We want the density of AlCuO2 (R-3m) to be 5.08 g/cm³, give or take 0.01 g/cm³. The setting we change is the biaxial strain in the (0001) plane. Each run is a PET-OMAD-S calculation in UPET. The calculations can be done at -0.5, 0, +0.5 and +1 %. No other settings are available.

We start at +1 %. The result is 5.04 g/cm³.

The last value was too low. Since stretching a crystal usually lowers its density, the right move is toward +0.5 %. The result there is 5.08 g/cm³.

Good, that is within the tolerance. No more runs are needed.